Adjusting biaxial strain in the (001) plane to reach a given basal-plane lattice thermal conductivity at 300 K in Sr2ZnN2 (I4/mmm)

At which biaxial strain in the (001) plane does Sr2ZnN2 (I4/mmm) have a basal-plane lattice thermal conductivity at 300 K of 3.70 W/(m K), within 0.09 W/(m K)? This is determined with PET-MAD-S 1.6 calculations in UPET 0.3.1. Calculations can be set up at 0, +0.75, +1.5 and +2.25 % and at no other settings.

At 0 %, the result is 5.38 W/(m K). The first run already used a setting at the end of the range, and its value came out too high. That leaves only the settings on one side of it, so the next run uses +0.75 %. It gives 4.73 W/(m K).

A straight line through the last two runs reaches the target near +1.94 %. The nearest available setting, +2.25 %, gives 3.66 W/(m K). The target is met within the tolerance, which ends the search.

For reference, the runs described above are tabulated below in chronological order.

| strain (%) | basal-plane lattice thermal conductivity at 300 K (W/(m K)) |
|---|---|
| 0 | 5.38 |
| 0.75 | 4.73 |
| 2.25 | 3.66 |